**Selecting among crystals that contain hafnium by maximum zone-centre phonon frequency without LO shift**

This section records a search among 9 crystals that contain hafnium for one with a maximum zone-centre phonon frequency without LO shift of 693 cm⁻¹, with a tolerance of 20 cm⁻¹. Candidates are calculated one after another with MACE-MPA-0 using MACE. Known values of mean atomic mass for the candidates are as follows.

| candidate | structure | mean atomic mass (u) |
|---|---|---|
| BaLiLaHf3O9 | P3m1 | 64.18 |
| Hf3SnSe8 | P2 | 107.16 |
| ZrHfPb3O7 | I4mm | 83.61 |
| HfGe | rock salt | 125.56 |
| Hf2Ti2TaN5 | Imm2 | 70.37 |
| Ca3HfCrO7 | I4mm | 38.56 |
| HfAl2PbO6 | Imm2 | 53.56 |
| ZrHfTiN3 | Imm2 | 59.93 |
| Hf2TiTaO8 | P-4m2 | 59.48 |

Previous work on crystals that contain hafnium shows that a higher mean atomic mass usually goes with a lower maximum zone-centre phonon frequency without LO shift. Within crystals that contain hafnium, this serves as a guide when choosing which candidate to calculate.

First, Ca3HfCrO7 is calculated, giving a maximum zone-centre phonon frequency without LO shift of 723 cm⁻¹. The result is above the target, which points to a crystal with a higher mean atomic mass. HfAl2PbO6, whose mean atomic mass is 53.56 u, gives 733 cm⁻¹. With HfAl2PbO6 the result moves the wrong way, so the mean atomic mass is only a rough guide. The search continues from here. Since the result exceeds the target, ZrHfTiN3 is chosen next for its higher mean atomic mass of 59.93 u. Its value is 520 cm⁻¹. On a straight line through the two latest results, the target corresponds to a mean atomic mass of about 54.76 u. Among the remaining candidates Hf2TiTaO8 is nearest, with 59.48 u. Its value is 690 cm⁻¹. The crystal sought has therefore been found, after four runs.